### Band gap of MgO (wurtzite) as a function of thickness of a film with (11-20) faces

Aim: to find the thickness of a film with (11-20) faces at which the band gap of MgO (wurtzite) reaches 3.80 eV, within 0.01 eV. Method: r2SCAN+D4 calculations in the unnamed code. The available settings are limited to 6.6, 9.9, 13.2 and 16.5 Å, and each run uses one of these.

Starting at 13.2 Å, the calculation yields 3.84 eV. Above target, direction unknown. Second run at 16.5 Å: 3.87 eV. This moved away from the target. Going to the other side, at 9.9 Å, gives 3.79 eV. The result agrees with the target of 3.80 eV to within the tolerance, so the search is complete after three runs.

The runs described above are listed below in the order in which they were carried out.

| thickness (Å) | band gap (eV) |
|---|---|
| 13.2 | 3.84 |
| 16.5 | 3.87 |
| 9.9 | 3.79 |